The question is at which pressure the volume per atom of CdP2 (Pna2_1) reaches 22.894 Å³, to within 0.070 Å³. Calculations with MACE at the MACE-MPA-0 level are used to answer it. Calculations are, however, available only at 0, 1, 2, 3 and 4 GPa, so the answer must be drawn from these settings alone.

The first run, at 3 GPa, gives 22.613 Å³.

It is known that pressure lowers the volume per atom. As the result obtained so far is too low, the search moves accordingly to 2 GPa, where the value is 22.913 Å³.

The target of 22.894 Å³ is thereby met to within the tolerance, and the search stops here.

The runs, interpolated, suggest that 22.894 Å³ itself corresponds to approximately 2.06 GPa.